Selecting from crystals that contain lanthanum by Debye temperature

Among 13 crystals that contain lanthanum, we look for one whose Debye temperature equals 433 K to within 8 K. The Debye temperature is calculated with r2SCAN in the unnamed plane-wave code, one candidate after another. The table below gives the mean nearest-neighbour distance of every candidate, taken from earlier calculations.

| candidate | mean nearest-neighbour distance (Å) |
|---|---|
| LaWO4 (Cmmm) | 2.0253 |
| La2O3 (P-4m2) | 2.4154 |
| LaGa3Rh (I4mm) | 2.6172 |
| La3AlN (Pm-3m) | 2.7606 |
| LaMg2Ge2 (P-3m1) | 2.8152 |
| LaNbO4 (P2/c) | 1.9944 |
| AcLa (P4/mmm) | 3.8506 |
| LaClO (P4/nmm) | 2.6523 |
| LaAs (rock salt) | 3.1006 |
| LaScFeBiO6 (R3) | 2.0837 |
| LaSc2S4I (P4/mmm) | 2.6106 |
| La2MnNiO6 (R-3) | 2.0197 |
| LaPt2 (cubic Laves) | 2.9252 |

Within crystals that contain lanthanum, earlier results show that a lower Debye temperature is mostly found together with a larger mean nearest-neighbour distance, and we let this guide the choice.

1. Our first choice is LaMg2Ge2, for which we obtain 291 K.
2. To raise the result, a candidate with a smaller mean nearest-neighbour distance is selected: LaWO4 (2.0253 Å), giving 363 K.
3. Since the value is too low, the search turns to a smaller mean nearest-neighbour distance, choosing LaNbO4 (1.9944 Å). It gives 431 K.

With this result inside the tolerance, we have found the crystal we were looking for.